### The pressure at which GeSnS2O2 (Cmmm) reaches a given lattice parameter c

At what pressure does the lattice parameter c of GeSnS2O2 (Cmmm) come to 3.38 Å, within 0.01 Å? This is answered by calculations with revPBE+D3(BJ), carried out in CP2K. Within this data set, results can only be looked up at 0, 4, 8, 12 and 16 GPa.

A first run is made at 0 GPa. It gives 3.42 Å. Because pressure usually shortens the lattice parameters, a value that is too high tells us which side to search next. The next setting is 8 GPa, with a result of 3.38 Å. Since this falls within the tolerance, the search is complete.